This search looks for the pressure giving GaSb (zinc blende) a density of 6.019 g/cm³, with a tolerance of 0.020 g/cm³. Each run is an LDA calculation in GPAW. The set-up allows 0, 1, 2, 3 and 4 GPa only, so any answer has to come from one of these.

First run at 0 GPa: 5.752 g/cm³. Because pressure raises the density, and the current value is too low, 2 GPa is the setting to try next. It gives 5.939 g/cm³.

On a straight line through the last two results, the target would lie at about 2.9 GPa. The nearest setting to hand is 3 GPa. It gives 6.026 g/cm³. This meets the target of 6.019 g/cm³ to within the tolerance, and the search ends.